For Cu (fcc), what share of Cu replaced by V gives a lattice parameter a of 3.592 Å within 0.003 Å? Calculations with r2SCAN, done in the unnamed code, will tell us. Runs were not possible at arbitrary settings. We could use 0, 3.7, 6.25 and 12.5 % and no others.

Our first calculation is at 12.5 %. The result is 3.636 Å. With the starting setting at one extreme and its result too high, the remaining options all lay in one direction. Following that direction, 6.25 % was run next and gave 3.603 Å. Assuming the result changes linearly through the last two runs, the target lies at about 4.2 %. Using the nearest possible setting, 3.7 %, we obtain 3.592 Å. This meets the target within the tolerance, and the search stops here. All together, three runs were made.